### Maximum gap near the Fermi level across point defects in crystals that contain vanadium: looking for a match to the target

This entry follows a search among 14 point defects in crystals that contain vanadium for a maximum gap near the Fermi level of 1.90 eV, to within 0.06 eV. Each candidate was calculated in turn with PBEsol in Quantum ESPRESSO.

Previous calculations already provide the change in volume per atom for all candidates. They are collected in the table.

| candidate | crystal structure | defect | change in volume (%) |
|---|---|---|---|
| YVO4 | I4_1/amd | 25% Cd | 0.63 |
| LaVO4 | I4_1/amd | 4.17% N | 0.54 |
| TaNbV2O10 | P4 | 5% N | 0.41 |
| MgV2O6 | C2/m | 16.7% N | 4.43 |
| VTl3S4 | I-43m | N-doped, cell of 32 atoms | -2.72 |
| Ta2NbVO10 | Pm | 10% N | 0.10 |
| VO2 | Pnma | N-doped, cell of 24 atoms | -0.34 |
| V2AlAuO7 | C2 | W-doped, cell of 33 atoms | 1.23 |
| VAlC2 | P6_3mc | Si-doped, cell of 32 atoms | -1.24 |
| VBS4 | I-4 | Ge-doped, cell of 30 atoms | -0.65 |
| VTl3Se4 | I-43m | 25% P | -7.41 |
| Mg2V2O7 | P-1 | 3.57% As | 1.16 |
| ZrVF6 | Fm-3m | Ta-doped, cell of 32 atoms | -0.76 |
| LiVO3 | R-3 | 25% Pb | 13.87 |

Earlier results for point defects in crystals that contain vanadium show that those with a larger change in volume per atom mostly have a larger maximum gap near the Fermi level. This guides the choice of the next candidate.

A first calculation for Ta2NbVO10 with 10% N yields a maximum gap near the Fermi level of 1.05 eV. The value falls short, which points to a crystal with a larger change in volume per atom. Next is MgV2O6 with 16.7% N (4.43 %), giving 1.05 eV. Below the target, so the search turns to a larger change in volume per atom. For LiVO3 with 25% Pb, with a change in volume per atom of 13.87 %, the result is 1.88 eV. That matches the target of 1.90 eV, and the search ends with this crystal.